Which of 9 crystals that contain zinc reaches a band gap of 1.6 eV, within 0.1 eV? We compute candidates one by one using PBE+D3(BJ) in GPAW.

For each candidate, the formation energy is already known from earlier calculations. The table collects these values.

| candidate | structure | formation energy (eV/atom) |
|---|---|---|
| Zn2SeS | P6_3mc | -0.76 |
| ZnSnTe2 | P-6m2 | -0.09 |
| ZnAl2P2I2 | Fmm2 | -0.40 |
| ZnGeN2 | R3m | -0.07 |
| ZnCdAsCl | R3m | -0.28 |
| Zn2SeS | P-4m2 | -0.76 |
| ZnCd2I6 | P-3m1 | -0.84 |
| Zn2CdTe3 | P6_3mc | -0.35 |
| Ta2ZnS4 | P-3m1 | -1.00 |

For crystals that contain zinc, earlier results link a higher formation energy to a smaller band gap in most cases. That guides which candidate comes next.

The calculation for ZnCd2I6, our first pick, gives 1.8 eV. We need a lower value and turn to Zn2SeS (P6_3mc), with a higher formation energy of -0.76 eV/atom. It returns 1.5 eV. That matches 1.6 eV, and the search ends with this crystal after two runs.